The aim was to find which of 13 crystals of four elements had a maximum zone-centre phonon frequency without LO shift of 766.4 cm⁻¹, within 20.0 cm⁻¹. The maximum zone-centre phonon frequency without LO shift was calculated for one candidate at a time with r2SCAN in VASP.

Earlier calculations had already given the mean nearest-neighbour distance for every candidate. These values are shown in the table.

```
candidate           mean nearest-neighbour distance (Å)
AuCSN (P6_3mc)                                     1.51
TiTaCuRu (F-43m)                                   2.69
GaInAg2S4 (I-4)                                    2.38
AlIn2AsN2 (P3m1)                                   2.12
Mg3BiAs2P (P-6m2)                                  2.56
Ba2ScTaO6 (P4/mmm)                                 2.17
AlTlCO (P6_3mc)                                    2.00
TiTaNb2C4 (P2/m)                                   2.21
AlInSbN (P-4m2)                                    2.24
AlGaIn2As4 (P-42m)                                 2.51
GaIn2Sb2P (I-4m2)                                  2.63
Ga4Sb2AsP (P3m1)                                   2.49
MgSn2Se2S (P-3m1)                                  2.84
```

The choice of candidates followed a trend seen in earlier results for crystals of four elements: where the mean nearest-neighbour distance was larger, the maximum zone-centre phonon frequency without LO shift was mostly lower.

The search began with AlIn2AsN2, which gave 629.1 cm⁻¹. Since the value fell short of the target, AlTlCO was chosen for its smaller mean nearest-neighbour distance of 2.00 Å. Its result was 755.1 cm⁻¹. This crystal met the target, so the search stopped here.